Among 11 point defects in crystals that contain cadmium I want to find one with a change in volume per atom of -2.70 %, within 0.20 %. The change in volume per atom is computed with PBEsol in VASP 6.6.1 for one candidate after another. From earlier calculations I already know the distance to the site's neighbours of each candidate:

```
candidate    crystal structure                      defect  mean distance to neighbours (Å)
Mg2Cd4TeSe5               P3m1  Be-doped, cell of 48 atoms                             2.38
MgZn4CdO6                 P3m1                    6.25% Mn                             2.01
CdAs2                   I4_122                    6.25% Se                             2.67
CaCd2P2                  P-3m1  Sn-doped, cell of 30 atoms                             2.90
Nb2Cd3P4                 P-43m  Al-doped, cell of 36 atoms                             2.39
ZnCdO2                      Cm                    16.7% Ga                             1.88
MgCd3Se2S2                Cmm2  Al-doped, cell of 32 atoms                             2.37
Cd4Se3S                    R3m  Ga-doped, cell of 32 atoms                             2.44
Cd3Hg3SeS5                P3m1                      20% Bi                             2.90
Zn3CdTe2Se2                 Pm  Ga-doped, cell of 32 atoms                             2.66
Cr2CdO4                 spinel  Ga-doped, cell of 28 atoms                             1.93
```

Within point defects in crystals that contain cadmium, earlier results point to a trend: the distance to the site's neighbours and the change in volume per atom mostly increase together. I choose the next candidate with this in mind.

1. The first candidate is Ga-doped Cr2CdO4. It gives -2.15 %.
2. Since the value lies above the target, I choose a crystal with a smaller distance to the site's neighbours. This is ZnCdO2 with 16.7% Ga (1.88 Å), which gives -2.68 %.

This is close enough to the target of -2.70 %, so I stop here with this crystal after two runs.